The aim here is to find the biaxial strain in the (0001) plane at which SiO2 (P6_422) has a band gap of 5.41 eV to within 0.01 eV. We address this with PBE in Quantum ESPRESSO. Runs are available at 0, +1.5, +3 and +4.5 % and at no other settings.

Beginning at 0 %, we find 5.57 eV. Because the first run was already at a limit of the range and came out too high, the remaining choices all fall on one side. +1.5 % was next in line and produced 5.51 eV. From a straight line through the last pair of results, the target should be reached near +4.0 %. The nearest setting available to us is +4.5 %, and it yields 5.29 eV. Following a straight line through the two most recent runs, we expect the target around +2.9 %. At +3 %, the nearest available setting, we obtain 5.41 eV. This meets the target of 5.41 eV within the tolerance, which concludes the search.

All of the runs described above are summarised in the following table, in chronological order.

\begin{tabular}{lr}
\hline
strain (\%) & band gap (eV) \\
\hline
0 & 5.57 \\
1.5 & 5.51 \\
4.5 & 5.29 \\
3 & 5.41 \\
\hline
\end{tabular}